# Strain along [1-100] under uniaxial stress required for a target volume per atom in MgSe (wurtzite)

This record addresses the following question: at which strain along [1-100] under uniaxial stress does the volume per atom of MgSe (wurtzite) reach 25.98 Å³, within 0.01 Å³? The answer is determined by calculations with PBEsol in VASP. The search is restricted to the computed settings, namely -2.25, -1.5, -0.75 and 0 %.

The search begins at 0 %, where the result is 26.14 Å³. As stretching a crystal usually gives it more volume, and the value obtained so far was too high, the search continued with -0.75 %. The result was 26.09 Å³.

On a straight line through the last two results, the target lies at approximately -2.40 %. At -2.25 %, the closest available setting, the value is 25.98 Å³. This is within the tolerance, and the search ends here.